At which pressure does the volume per atom of ZnSnO2 (P4mm) come to 16.23 Å³, within 0.03 Å³? We find out with PBE+D3(BJ) in VASP 6.6.1. We can run the calculation only at 0, 0.5, 1 and 1.5 GPa.

The search starts at 0.5 GPa, with a result of 16.64 Å³. Our current result is too high. Because pressure lowers the volume per atom, we choose 1.5 GPa next. That run gives 16.25 Å³. That is close enough to 16.23 Å³, and we stop here after two runs.